### Crystals with the rock-salt structure screened for a given lattice parameter a

Among 10 crystals with the rock-salt structure, we looked for a crystal with a lattice parameter a of 5.41 Å, within 0.08 Å. Each candidate was calculated separately with PBEsol in the unnamed plane-wave code.

The following table lists the mean atomic mass, already known for each candidate.

| candidate | mean atomic mass (u) |
|---|---|
| BaTe | 132.47 |
| FeO | 35.92 |
| BP | 20.89 |
| MnSe | 66.95 |
| TlCl | 119.91 |
| AgCl | 71.66 |
| NaCl | 29.22 |
| ZrB | 51.02 |
| KCl | 37.27 |
| LaSe | 108.94 |

We used a trend seen in earlier results for crystals with the rock-salt structure: a higher mean atomic mass mostly went with a larger lattice parameter a.

We started with FeO, which gave 4.25 Å. Because the last result was too low, AgCl, with a higher mean atomic mass of 71.66 u, was calculated next and gave 5.45 Å. That result matched 5.41 Å within the tolerance, so the search stopped after two runs.